To find a crystal among 9 crystals of 5 elements with a shear modulus of 65.16 GPa (within 3.00 GPa), I calculated candidates one at a time using MACE-MPA-0 in MACE 0.3.16. Based on earlier calculations, the candidates have the following formation energy:

```
candidate      structure  formation energy (eV/atom)
Co2Ni4PtIrSi8         Cm                       -0.56
Al2Ga3InAs3N3       P31m                       -0.37
LaLuSc2Al4O12       C2/m                       -3.36
KBaHfNbO6          F-43m                       -3.07
Si2Ge3SnPbC         Pmm2                        0.31
Ti4CoNi2IrSi4         Pm                       -0.88
LiNbAgBiO6            R3                       -1.63
MgZnCd2S3O            Pm                       -1.00
NaGaSiGeO6            C2                       -2.26
```

Going by earlier results for crystals of 5 elements, those with a higher formation energy mostly have a lower shear modulus. This guides which one to try.

For Co2Ni4PtIrSi8, the first candidate, the calculation gives 80.20 GPa.

With the last result too high, Si2Ge3SnPbC follows (formation energy 0.31 eV/atom, which is higher), and it gives 10.12 GPa.

Drawing a straight line through the last two points, the target sits near a formation energy of -0.37 eV/atom. The closest remaining candidate is Al2Ga3InAs3N3 at -0.37 eV/atom, which gives 35.54 GPa.

After three runs, I have to report no hit. The guiding rule, together with what the runs gave, puts the formation energy of the wanted crystal between -0.56 eV/atom and -0.37 eV/atom, with 65.16 GPa as the aim. No candidate left untried falls there. Nearest was Co2Ni4PtIrSi8, with 80.20 GPa.